Here we search 10 crystals of two elements for one whose effective electron mass comes to 0.32 mₑ within 0.02 mₑ. Calculations with PBE in GPAW 26.7.0 are run for one candidate at a time. Before these calculations, the structures had been relaxed with another method, PBEsol.

Before starting, it helps to look at the minimum direct gap of the candidates, which earlier calculations have already provided.

```
candidate          minimum direct gap (eV)
LiH (rock salt)                       2.89
NaS (P6_3/mmc)                        1.30
In2O3 (Ia-3)                          1.14
ZnO (zinc blende)                     0.68
GaP (zinc blende)                     1.96
SiO2 (P1)                             6.46
K2S3 (Pnma)                           1.24
LiCl (rock salt)                      6.50
InP (zinc blende)                     0.71
SnO2 (P4_2/nmc)                       1.10
```

For crystals of two elements, earlier results show that the minimum direct gap and the effective electron mass mostly rise together, so that a larger minimum direct gap goes with a larger effective electron mass. We used this trend to pick the next candidate.

The calculation for In2O3, the first candidate, gives 0.18 mₑ.

That lies below the target, so we move to GaP, which has a larger minimum direct gap of 1.96 eV. The calculation gives 0.32 mₑ.

This is the crystal we were looking for, so the search ends here after two runs.